## Finding the biaxial strain in the (100) plane that gives TaPt3Se2S6 (P2/m) a chosen mean nearest-neighbour distance

We want to know at which biaxial strain in the (100) plane the mean nearest-neighbour distance of TaPt3Se2S6 (P2/m) reaches 2.437 Å, within 0.001 Å. We answer this with PBE+D3(BJ) calculations in VASP 6.6.1. Runs are available at -2, -1, 0, +1 and +2 % and at no other settings.

At 0 %, the starting point, the calculation yields 2.430 Å.

The value obtained so far is too low. Since stretching a crystal usually moves its atoms apart, the next run uses +1 %, which gives 2.435 Å.

Since the last step helped but did not go far enough, we move on in the same direction to +2 %. The result is 2.441 Å.

No setting reaches the target of 2.437 Å. It lies between the results for the neighbouring settings +1 % and +2 %, but neither is within the tolerance. The closest is +1 %, with 2.435 Å. A straight line between the two results would reach the target at about +1.3 %.

Each of the runs above appears in the table below, in the order it was made.

```
strain (%)	mean nearest-neighbour distance (Å)
0	2.430
1	2.435
2	2.441
```